**The biaxial strain in the (001) plane at which BN (zinc blende) reaches the wanted mean nearest-neighbour distance**

We looked for the biaxial strain in the (001) plane that brings the mean nearest-neighbour distance of BN (zinc blende) to 1.575 Å, with a tolerance of 0.002 Å, using r2SCAN in GPAW 26.7.0. Only the settings -1.5, 0, +1.5 and +3 % were possible for the runs.

We started at 0 % and got 1.563 Å.

Our current value is too low. From physics we expect that stretching a crystal usually moves its atoms apart. Following that, we chose +3 %, and it gave 1.588 Å.

Drawing a straight line through the last two results puts the target near +1.4 %, so we ran the closest available setting, +1.5 %, and got 1.575 Å.

We stopped here, since this result is within the tolerance. In total the search took three runs.